# Screening of crystals of space group P4/mmm for maximum zone-centre phonon frequency without LO shift

The search seeks, among 10 crystals of space group P4/mmm, one with a maximum zone-centre phonon frequency without LO shift of 828 cm⁻¹ to within 20 cm⁻¹, calculating each candidate in turn with MACE-MPA-0 in MACE.

Earlier calculations provide the mean nearest-neighbour distance for every candidate, as shown below.

```
candidate	mean nearest-neighbour distance (Å)
BaTa2PbO6	2.219
SrSc2HfO6	2.142
Ba3HfPb2O9	2.307
MgSn2PbO6	2.185
Ba2HfTaO6	2.252
Mn2ZnAl	2.614
HfRu2Ge	2.687
NbInPb2O6	2.185
ZrRuPb2O6	2.187
Al2NiCu	2.511
```

Among crystals of space group P4/mmm, a larger mean nearest-neighbour distance has mostly gone with a lower maximum zone-centre phonon frequency without LO shift in earlier results. The choice of candidates follows this rule. Calculation begins with NbInPb2O6, whose maximum zone-centre phonon frequency without LO shift is 719 cm⁻¹. Since the value is too low, SrSc2HfO6 follows, with its smaller mean nearest-neighbour distance of 2.142 Å. The result is 842 cm⁻¹. This crystal is therefore the one sought, and the search ends.